Calculations with PBEsol in Quantum ESPRESSO 7.5 are used to find the pressure at which In4As2PN (P-42m) attains a lattice parameter c of 5.715 Å, to within 0.003 Å. Runs can be carried out at 0, 0.5, 1 and 2 GPa, and at no other setting.

The first run, at 0 GPa, gives 5.766 Å. It is known that pressure usually shortens the lattice parameters. As the result so far is too high, the search moves to 0.5 GPa, where the value is 5.753 Å. Following a straight line through the two latest results leads to about 1.96 GPa. The nearest setting, 2 GPa, produces 5.715 Å. With the result inside the tolerance, the search is complete after three runs.